Among 9 crystals of space group Cmcm that contain tungsten, we look for a crystal whose mean nearest-neighbour distance equals 2.68 Å within 0.03 Å. Each candidate is calculated in turn with PBEsol in VASP. Each candidate's mean atomic mass, known in advance, appears in the table below.

```json
[
  {"candidate": "WO3", "mean atomic mass (u)": 57.96},
  {"candidate": "WC", "mean atomic mass (u)": 97.93},
  {"candidate": "WMoO6", "mean atomic mass (u)": 46.97},
  {"candidate": "WS3", "mean atomic mass (u)": 70.00},
  {"candidate": "Rh2W", "mean atomic mass (u)": 129.89},
  {"candidate": "WB", "mean atomic mass (u)": 97.33},
  {"candidate": "Ni2W", "mean atomic mass (u)": 100.41},
  {"candidate": "AlWB", "mean atomic mass (u)": 73.88},
  {"candidate": "Pt2W", "mean atomic mass (u)": 191.33}
]
```

We rely on earlier results for crystals of space group Cmcm that contain tungsten, in which a higher mean atomic mass mostly accompanies a larger mean nearest-neighbour distance, to select among the candidates.

1. Starting with WC, we find a mean nearest-neighbour distance of 2.13 Å.
2. The value falls short of the target, and we choose Pt2W, whose mean atomic mass is higher at 191.33 u. It gives 2.72 Å.
3. The value exceeds the target, and we choose Rh2W, whose mean atomic mass is lower at 129.89 u. It gives 2.67 Å.

With this result, the search finds the crystal that matches the target of 2.68 Å.